Using LDA in SIESTA, we will calculate the density of states near the Fermi level of 17 crystals that contain calcium one by one until we find one at 0.22 states/eV per atom, allowing a deviation of 0.02 states/eV per atom. The structures used here were relaxed beforehand with a different method, r2SCAN. Before starting, here is the mean atomic mass of each candidate, which is already known.

```
candidate  structure  mean atomic mass (u)
SrCaNb2O6     P4/mmm                 40.95
SrCaTa2O6       Imm2                 58.56
CaNiO2        P4/mmm                 32.69
CaCdPb         P-62m                119.90
Ca2TaFeO6     P4/mmm                 41.29
Ca2YPC        P4/mmm                 42.41
CaFeSbF       P4/nmm                 59.17
CaCu5         P6/mmm                 59.63
CaFePF        P4/nmm                 36.47
CaGa2       P6_3/mmc                 59.84
CaIrO3          Cmcm                 56.06
Ca2Ni2O5      P4/mmm                 30.84
CaRuO3          Cmcm                 37.83
Ca2TiVO6      P4/mmm                 27.50
CaPd2As2      I4/mmm                 80.55
CaRhO3          Cmcm                 38.20
Sr2CaRuO6       I4/m                 41.24
```

What do earlier results for crystals that contain calcium tell us? Mostly, a higher mean atomic mass goes together with a lower density of states near the Fermi level, and we will let this guide the choice. The first candidate is CaRhO3, and its density of states near the Fermi level comes out as 0.71 states/eV per atom. That is too high, so next is a crystal with a higher mean atomic mass: CaPd2As2, at 80.55 u. It gives 0.38 states/eV per atom. The value lies above the target. A crystal with a higher mean atomic mass is therefore next: CaCdPb, whose mean atomic mass is 119.90 u. It gives 0.22 states/eV per atom. This crystal matches the target, which ends the search after three runs.